Solution sheet: effective electron mass of crystals that contain sodium

Goal: an effective electron mass of 0.395 mₑ, within 0.020 mₑ. Candidates: 8 crystals that contain sodium. Method: PBE+D3(BJ) in Quantum ESPRESSO, one candidate per run. Relaxation of the structures was done earlier, with PBEsol.

Each candidate has a known band gap from earlier calculations. See the table.

| candidate | band gap (eV) |
|---|---|
| Rb3KNa4Te4 (P-43m) | 2.005 |
| Cs4NaLiGa2Cl12 (R3m) | 3.256 |
| Na3BrCl2 (P-6m2) | 3.990 |
| NaBiSeS (R3m) | 1.334 |
| RbK3Na4Te4 (P-43m) | 2.079 |
| NaLi2F3 (Immm) | 7.655 |
| Cs2NaGaCl6 (R-3m) | 3.327 |
| NaCl (rock salt) | 5.197 |

Among crystals that contain sodium, earlier results link band gap and effective electron mass. A larger band gap mostly means a larger effective electron mass. We pick candidates on that basis.

1. First candidate: NaLi2F3. Result: 0.724 mₑ.
2. The value is too high. A smaller band gap should help, so we try NaCl (5.197 eV). It gives 0.398 mₑ.

This is the crystal we were looking for.